The question in this section is which of 10 crystals that contain oxygen has a minimum direct gap of 3.0 eV, to within 0.1 eV. The minimum direct gap was calculated one candidate at a time with HSE06@PBE in GPAW. The crystal structures had already been relaxed with PBEsol before these calculations were done. Below is a table of the candidates with their mean atomic mass, which is already known.

```
candidate	structure	mean atomic mass (u)
Li2BeSiO4	Pc	14.4
ZrSi3O8	Fmm2	25.3
BaCO3	R3m	39.5
CsAgO	I4/mmm	85.6
WO3	P6/mmm	58.0
Ge2SnO6	C2/c	40.0
TaNO	P2_1/c	70.3
KBrO4	I4_1/a	30.5
TaGaO4	I4_1/amd	52.4
Sr2CaWO6	Fm-3m	49.5
```

Earlier results for crystals that contain oxygen show that those with a higher mean atomic mass mostly have a smaller minimum direct gap, and this was used to guide the choice of candidates.

The calculation for ZrSi3O8, the first candidate, gives 6.6 eV.

As this is too high, a crystal with a higher mean atomic mass was needed, and TaNO, at 70.3 u, gives 3.5 eV.

Based on a straight line through the last two results, the mean atomic mass needed is about 77.6 u. The closest remaining candidate is CsAgO (85.6 u), giving 3.0 eV.

Since this is within the tolerance, the search ended here with the crystal that was being looked for, having needed three runs.